Target: a change in volume per atom of -2.02 % ± 0.20 % for Ta2Si (I4/mcm). The setting varied is pressure, and each run is a PET-OMAD-S calculation in UPET 0.3.1. The available settings are limited to 4, 8, 12 and 16 GPa.

A first calculation at 8 GPa returns -3.77 %.

As the result falls short of the target and one run cannot indicate the way to go, a further calculation is done at 12 GPa, with a result of -5.40 %.

Drawing a straight line through the last two results puts the target near 3.7 GPa. At 4 GPa, the nearest setting available, the value is -1.98 %.

The value is accepted, being within the tolerance, and the search ends.